Exercise: at which pressure does the mean nearest-neighbour distance of Ti2Sn (P6_3/mmc) reach 2.7292 Å, within 0.0040 Å? We answer this with PBE calculations in CP2K 2026.2. Consider only 0, 2.5, 5, 7.5 and 10 GPa, since runs at any other setting are not possible here.

At 0 GPa, the calculation yields 2.7846 Å. The value so far is too high. Since pressure usually brings the atoms closer together, the next setting is 2.5 GPa. It gives 2.7649 Å. The line through the two most recent results meets the target at roughly 7.0 GPa. Rounded to an available setting, this is 7.5 GPa, giving 2.7300 Å. The tolerance is satisfied, and the search is complete.